# Finding the biaxial strain in the (0001) plane that gives Cd3TeSeS (P3m1) the wanted density

Here we search for the biaxial strain in the (0001) plane at which the density of Cd3TeSeS (P3m1) equals 5.326 g/cm³ to within 0.010 g/cm³, using PBEsol in VASP. The settings we can compute are limited to -1.5, 0, +1.5 and +3 %.

We start at 0 %, which gives 5.511 g/cm³. The value so far is too high. Since stretching a crystal usually lowers its density, the next setting to try is +3 %, which gave 5.333 g/cm³. This is close enough to the target of 5.326 g/cm³, and the search ends after two runs.